This section describes a search among 9 films that contain tellurium for one whose electron affinity equals 3.435 eV, within 0.050 eV. Each candidate is calculated individually with HISS in the unnamed plane-wave code. The crystal structures used in these calculations had previously been relaxed with PBEsol.

Earlier calculations provide the band gap for every candidate, as summarised in the following table.

```
candidate          crystal structure                     film  band gap (eV)
Mg5Zn5Te6Se4(110)                  –  11 Å, Se at the surface          2.966
TeO2(101)                   P4_12_12                   12.2 Å          4.267
Rh4BiAs3Te4(001)                   –  12 Å, Bi at the surface          0.628
Hg2Pb3Te5(11-20)                   –  11 Å, Hg at the surface          0.764
Rh4As3PTe4(001)                    –   12 Å, P at the surface          0.713
Mg5Zn5Te6S4(110)                   –   11 Å, S at the surface          2.778
Rh4SbAs3Te4(001)                   –  12 Å, Sb at the surface          0.795
MgZnTe2(110)                       –  11 Å, Te at the surface          3.079
PbTe(11-20)                        –  11 Å, Pb at the surface          0.235
```

In earlier results for films that contain tellurium, those with a larger band gap have mostly shown a smaller electron affinity. The search makes use of this relation when selecting candidates.

PbTe(11-20) is taken as the first candidate. The calculated electron affinity is 4.304 eV. Since the result exceeds the target, the next candidate should have a larger band gap. Mg5Zn5Te6S4(110), at 2.778 eV, is selected and yields 3.423 eV. This crystal is therefore the one sought, and the search ends after two runs.